Screening crystals that contain zinc by minimum direct gap

Candidates: 10 crystals that contain zinc. Target minimum direct gap: 4.2 eV, within 0.1 eV. Method: mTASK in VASP, one candidate at a time. All crystal structures come from an earlier relaxation with PBEsol. The table below gives the known mean atomic mass of each candidate.

\begin{tabular}{lrr}
\hline
candidate & structure & mean atomic mass (u) \\
\hline
ZnCdTeSe & P3m1 & 96.1 \\
ZnAu2SiS4 & I-4 & 77.0 \\
HfZnO3 & R-3 & 58.4 \\
ZnS & P6\_3/mmc & 48.7 \\
TiZnO3 & R-3 & 32.2 \\
ZnSe & P6\_3/mmc & 72.2 \\
Li2ZnSiS4 & I-4 & 29.4 \\
ZnAg2SiS4 & I-4 & 54.7 \\
ZnCu2SiS4 & I-4 & 43.6 \\
ZnO & P6\_3/mmc & 40.7 \\
\hline
\end{tabular}

Earlier results for crystals that contain zinc show a trend. Those with a higher mean atomic mass mostly have a smaller minimum direct gap. This guides the choice. ZnAg2SiS4 is calculated first. It gives 3.4 eV. The result falls short of the target. So the search moves to a lower mean atomic mass, picking ZnCu2SiS4 (43.6 u). The result is 2.9 eV. ZnCu2SiS4 breaks the rule of thumb. Its result lies further from the target. So the mean atomic mass is not all that counts. Being too low, the value points to a lower mean atomic mass. Accordingly, TiZnO3 (32.2 u) is calculated next, giving 4.2 eV. This is the crystal sought. The search ends.